## Determination of the biaxial strain in the (001) plane at which BiO2 (C2/c) attains a prescribed minimum direct gap

The biaxial strain in the (001) plane at which the minimum direct gap of BiO2 (C2/c) reaches 1.47 eV, within 0.01 eV, is determined from calculations with r2SCAN in VASP. Runs can be carried out at 0, +1, +2 and +3 % and at no other settings.

The first calculation, at 0 %, gives 1.67 eV.

Since the value at the extreme setting used first was too high, the search was continued on the only remaining side, with +2 %. A value of 1.47 eV was obtained.

The result therefore agrees with the target of 1.47 eV within the tolerance, so no further runs were made. In total, two runs were required.